# A search of crystals that contain boron for a given formation energy

Which of 10 crystals that contain boron has a formation energy of -0.296 eV/atom, within 0.030 eV/atom? To find out, the formation energy was calculated for one candidate after another with MACE-MPA-0 in MACE.

For each of the candidates, the mean nearest-neighbour distance is known from previous calculations. These values are given below.

| candidate | structure | mean nearest-neighbour distance (Å) |
|---|---|---|
| Ni2B | I4/mcm | 2.1303 |
| Ga2InB2Sb5 | R3m | 2.4689 |
| MgGe2B2 | Pnnm | 2.1550 |
| FeNiB2 | Pmc2_1 | 1.9469 |
| VReB4 | P-6m2 | 1.9133 |
| MnFeB2 | I-4m2 | 1.9378 |
| ThB2C | R-3m | 1.7881 |
| FeNiB | Ima2 | 2.1308 |
| GaSnBO4 | Pnma | 1.6606 |
| FeNiB | Fmmm | 2.1418 |

In earlier results for crystals that contain boron, the mean nearest-neighbour distance and the formation energy mostly rise together, with a larger mean nearest-neighbour distance going with a higher formation energy, and this guided the choice.

The first candidate is MnFeB2, and its formation energy comes out as -0.462 eV/atom.

Since the result is too low, I moved to FeNiB2, whose mean nearest-neighbour distance is larger at 1.9469 Å, and this gives -0.270 eV/atom.

The result is within the tolerance of the target, which means this is the crystal being looked for. The search took two runs.